For Ti3VO8 (Immm), which strain along [010] under uniaxial stress gives a transverse strain of -0.10 %, within 0.02 %? We answer this with calculations in the chgnet package, using CHGNet 0.3.0. The choice of settings is limited to -1, -0.5, +0.5 and +1 %, and no further values can be calculated.

The search starts at -1 %. The result there is 0.24 %. The value so far is too high. Since a crystal that is stretched in one direction usually shrinks across it, the next setting to try is -0.5 %, which gives 0.11 %.

A linear estimate from the last two runs puts the target at roughly +0.31 %. We therefore run at +0.5 %, the closest available setting, and obtain -0.10 %. Since this is close enough to -0.10 %, the search ends at this point.